Tuning the minimum direct gap of ScInSi2O7 (C2) by biaxial strain in the (001) plane

Calculations with LDA, done in SIESTA, are used to find the biaxial strain in the (001) plane at which the minimum direct gap of ScInSi2O7 (C2) comes to 3.411 eV, within a tolerance of 0.020 eV. The structures used here come from an earlier relaxation with PBEsol. For reference, the available settings are -2, -1, 0, +1 and +2 %, and no others.

The search starts at 0 %, with a result of 3.486 eV. That lies too high. To see how the value responds, a second run follows at -1 %, giving 3.565 eV. A straight line through the last two runs reaches the target at about +0.9 %. The nearest available setting is +1 %, which gives 3.402 eV. The value is now close enough to 3.411 eV, and the search ends after three runs.